Strain along [0001] under uniaxial stress as a control parameter for the density of ErSc (WC type)

This section determines which strain along [0001] under uniaxial stress brings the density of ErSc (WC type) to 6.699 g/cm³ within 0.007 g/cm³, using PBEsol in the unnamed code. Calculations are available only at -1.5, -0.75, 0, +0.75 and +1.5 %.

Beginning at 0 %, the calculation returns 6.685 g/cm³. It is known that stretching a crystal usually lowers its density. Given a result that is too low, the search continued with -1.5 %, which gave 6.754 g/cm³. Since the results at -1.5 % and 0 % bracket the target, -0.75 % is chosen next. The value there is 6.719 g/cm³. Between -0.75 % and 0 % no further setting is available, and neither of their results lies within the tolerance of the target value. The target, 6.699 g/cm³, would be reached at about -0.31 % on a straight line between them. The closest result is that of 0 %, 6.685 g/cm³.